The aim is to find, among 11 crystals of space group Imm2 that contain sulfur, one with an isotopically pure lattice thermal conductivity at 300 K of 13.7 W/(m K), within 0.5 W/(m K). We calculate the isotopically pure lattice thermal conductivity at 300 K for one candidate at a time with r2SCAN in the unnamed code. The candidates and their known values of mean atomic mass are listed below.

\begin{tabular}{lr}
\hline
candidate & mean atomic mass (u) \\
\hline
Cu2SnS3 & 57 \\
BeHg2S3 & 84 \\
Al2Se2S & 49 \\
Zn3TeSeS & 72 \\
ZnCdHgS3 & 79 \\
ZnCd2SeS2 & 72 \\
Zn2CdS3 & 57 \\
MgHg2S3 & 87 \\
Cu2GeS3 & 49 \\
MgCd2SeS2 & 65 \\
Ga2Se2S & 66 \\
\hline
\end{tabular}

In earlier results for crystals of space group Imm2 that contain sulfur, the ones with a higher mean atomic mass have mostly had a lower isotopically pure lattice thermal conductivity at 300 K. We use this to pick the next candidate. Starting with ZnCd2SeS2, we get 9.5 W/(m K). That is too low, so next comes a crystal with a lower mean atomic mass: Cu2SnS3, at 57 u. It gives 6.4 W/(m K). That went the wrong way: Cu2SnS3 is further from the target, which shows that the mean atomic mass doesn't decide everything. We carry on. Since that is too low, we pick Al2Se2S, whose mean atomic mass is lower at 49 u. Its result is 13.6 W/(m K). That matches the target of 13.7 W/(m K), so the search ends here.